For TiCo6Mo (P-6m2), the pressure was sought at which the density equals 9.8 g/cm³ to within 0.1 g/cm³, using VASP with r2SCAN. The runs are restricted to the settings 0, 4, 8 and 16 GPa.

At 8 GPa, the first calculation yielded 9.5 g/cm³.

It is known that pressure raises the density. Because the current value is too low, 16 GPa was chosen next, and it yielded 9.8 g/cm³.

With this result inside the tolerance, the search was concluded after two runs.